For Ge (diamond), we vary the pressure and calculate the density with PBE in CP2K until it meets 5.56 g/cm³, within 0.03 g/cm³. The search is limited to the settings 0, 2, 4 and 8 GPa.

A first run at 4 GPa returns 5.30 g/cm³.

The value so far is too low. Since pressure raises the density, the search moves to 8 GPa, which gives 5.56 g/cm³.

With the result inside the tolerance around the target of 5.56 g/cm³, the search finishes after two runs.